Searching over the biaxial strain in the (0001) plane to reach a target mean nearest-neighbour distance for GaInS2 (R3m)

In this example we wanted to know at which biaxial strain in the (0001) plane the mean nearest-neighbour distance of GaInS2 (R3m) reached 2.4223 Å, within 0.0020 Å. We answered this with LDA calculations in SIESTA. We could only run calculations at -2, -1, 0, +1 and +2 %, so we limited the search to these settings.

At +2 %, the first calculation gave 2.4474 Å. At this point the value was too high. We knew that stretching a crystal usually moves its atoms apart, so we chose +1 % as the next setting, on the side that this pointed to. It gave 2.4377 Å. From the last two points, a straight line gave about −0.6 % for the target. The nearest available setting was −1 %. It gave 2.4187 Å. The target lay between the results at −1 % and +1 %, so we tried 0 %, which lies between them. It gave 2.4281 Å. Neither −1 % nor 0 % gave a result within the tolerance, although the target of 2.4223 Å fell between them, and no setting lay between these two. The best we could do was −1 %, at 2.4187 Å. Drawing a straight line between the two results, we estimated that the target would be reached at about −0.6 %.